There are 10 crystals of space group Pm to choose from, and the aim is a minimum optical phonon frequency of 40 cm⁻¹, within 2 cm⁻¹. Each candidate's minimum optical phonon frequency is computed separately at the PBEsol level in GPAW 26.7.0.

The table below lists the mean nearest-neighbour distance of each candidate, taken from calculations carried out previously.

| candidate | mean nearest-neighbour distance (Å) |
|---|---|
| Mg4CdHgAs4 | 2.6984 |
| Al8As5P3 | 2.4085 |
| MgZn2CdO4 | 1.9899 |
| Mg4ZnCdAs4 | 2.6298 |
| Si7Ge | 2.3553 |
| Al8SbAs7 | 2.4707 |
| Bi3Sb | 3.0187 |
| ZnSnSe2 | 2.5264 |
| GeSnS2 | 2.4979 |
| GeSnTe2 | 2.9032 |

The choice is guided by earlier results for crystals of space group Pm, in which the minimum optical phonon frequency is mostly lower where the mean nearest-neighbour distance is larger. Starting with Al8SbAs7, one obtains a minimum optical phonon frequency of 53 cm⁻¹. This is too high, so a crystal with a larger mean nearest-neighbour distance is taken next: Mg4ZnCdAs4, whose mean nearest-neighbour distance is 2.6298 Å. It gives 39 cm⁻¹. This is the crystal that was sought, and the search ends after two runs.